To find the share of Te replaced by S at which Sb4Te3Se3 (single layer) has a lattice parameter a of 3.879 Å (within 0.010 Å), calculations were run with LDA using VASP 6.6.1. The data set contains runs for 0, 16.7, 50, 83.3 and 100 %, and for no other settings.

The search starts at 83.3 %, where the result is 3.909 Å. The result lies above the target. To learn which way to go, a second run is made at 16.7 %, giving 4.046 Å. The last two runs define a straight line that meets the target at about 98 %. The nearest setting available is 100 %, where the calculation gives 3.874 Å. The result is within the tolerance, so the search stops here.